Here the question is which of 10 crystals of space group Amm2 that contain nitrogen reaches a formation energy of -0.2993 eV/atom, within 0.0200 eV/atom. We answer it by calculating one candidate after another with PBE+D3(BJ) in VASP. Earlier calculations give the volume per atom of each candidate, as the table below lists.

```json
[
  {"candidate": "GaAlN2", "volume per atom (Å³)": 12.49},
  {"candidate": "Al3Ga3P2N4", "volume per atom (Å³)": 13.98},
  {"candidate": "B2AsN", "volume per atom (Å³)": 12.70},
  {"candidate": "InB5PN5", "volume per atom (Å³)": 10.97},
  {"candidate": "B6PN5", "volume per atom (Å³)": 10.00},
  {"candidate": "Al3Ga3As2N4", "volume per atom (Å³)": 14.78},
  {"candidate": "Al2B4P3N3", "volume per atom (Å³)": 13.34},
  {"candidate": "Al3Ga3Sb2N4", "volume per atom (Å³)": 16.20},
  {"candidate": "Al2B3AsN6", "volume per atom (Å³)": 10.98},
  {"candidate": "GaB5P3N3", "volume per atom (Å³)": 13.00}
]
```

The search draws on a trend among crystals of space group Amm2 that contain nitrogen: in earlier results, those with a larger volume per atom mostly show a higher formation energy.

We begin with Al3Ga3As2N4 and obtain -0.2748 eV/atom. The value lies above the target, and Al3Ga3P2N4, with a smaller volume per atom of 13.98 Å³, comes next. The calculation yields -0.3069 eV/atom. This crystal is the one the search looks for, so the search ends.